## Search for the biaxial strain in the (100) plane at which ScAl3O6 (Cm) reaches a given mean nearest-neighbour distance

Task: find the biaxial strain in the (100) plane at which the mean nearest-neighbour distance of ScAl3O6 (Cm) reaches 1.8189 Å, within 0.0010 Å. Each run calculates the mean nearest-neighbour distance with r2SCAN in VASP. Runs are possible only at 0, +1.2, +2.4 and +3.6 %.

The first run, at +2.4 %, gives 1.8235 Å.

It is known that stretching a crystal usually moves its atoms apart. As the value so far is too high, +1.2 % is chosen next and yields 1.8164 Å. The search ends without a match: the results for +1.2 % and +2.4 %, adjacent settings, lie on either side of 1.8189 Å, yet both miss the tolerance. +1.2 % comes closest, giving 1.8164 Å. Interpolating linearly between them gives about +1.6 %.